At which biaxial strain in its plane does the ionisation energy of SnP2S6 (single layer) reach 6.533 eV, within 0.007 eV? This is answered with PBE+D3 calculations in PySCF. These values rest on structures relaxed earlier with PBE. Possible runs are restricted to the settings 0, +1, +2 and +4 %.

The first run, at +4 %, gives 6.607 eV. Next run: +2 %, which gives 6.550 eV. It was chosen because the first run used a setting at one end of the range and gave too high a value, so all remaining candidates lie on one side.

A straight line through the last two runs reaches the target at about +1.4 %. The nearest available setting is +1 %, which gives 6.513 eV. No available setting meets the tolerance. The target 6.533 eV falls between the results of the neighbouring settings +1 % and +2 %. Of these, +2 % comes closest, at 6.550 eV. Drawing a straight line between the two results, the target would be reached at about +1.5 %.